# Locating, among crystals of space group Cmce, a crystal of given volume per atom

The question here is which of 8 crystals of space group Cmce has a volume per atom of 24.08 Å³, to within 0.50 Å³. I calculated the volume per atom of the candidates one after another with PBE, using VASP.

The mean atomic mass of each candidate is already known and is listed in the table below.

| candidate | mean atomic mass (u) |
|---|---|
| MgH2 | 8.8 |
| O | 16.0 |
| Co | 58.9 |
| In | 114.8 |
| Cd | 112.4 |
| Au | 197.0 |
| Mo | 96.0 |
| Mn | 54.9 |

Within crystals of space group Cmce, earlier calculations show that the volume per atom mostly rises together with the mean atomic mass, such that a higher mean atomic mass means a larger volume per atom. The search followed this trend. My first calculation was for O, giving 15.08 Å³. The result lies below the target, which calls for a higher mean atomic mass. I took Mo, at 96.0 u, and its calculation gave 18.39 Å³. Since the result is below the target, the next candidate was In, with a higher mean atomic mass of 114.8 u. This gave 30.40 Å³. Drawing a straight line through the two most recent points, I expect the target at a mean atomic mass of roughly 104.9 u. I therefore calculated Cd, whose mean atomic mass of 112.4 u is the closest left, and obtained 22.87 Å³. After four runs, the search ends without a match. The results so far, together with the rule that guided the search, place the wanted crystal at a mean atomic mass between 112.4 u and 114.8 u, yet none of the untried candidates falls in that interval. The closest value I obtained was 22.87 Å³, for Cd.